### On the strain along [001] under uniaxial stress required for a given transverse strain of FeNi6Pt (P4/mmm)

This section seeks the strain along [001] under uniaxial stress that brings the transverse strain of FeNi6Pt (P4/mmm) to -0.50 % within 0.06 %, using a series of PBE calculations in VASP. The set of settings at which calculations were possible is limited to -1.5, -0.75, +0.75 and +1.5 %.

The starting point is +0.75 %, for which the calculation returns -0.27 %. The value obtained so far is too high. Since a crystal that is stretched in one direction usually shrinks across it, the next run uses +1.5 %, which gives -0.53 %. The result is therefore within the tolerance, and the search concludes. The runs, when interpolated, suggest that the value would equal -0.50 % exactly at about +1.413 %.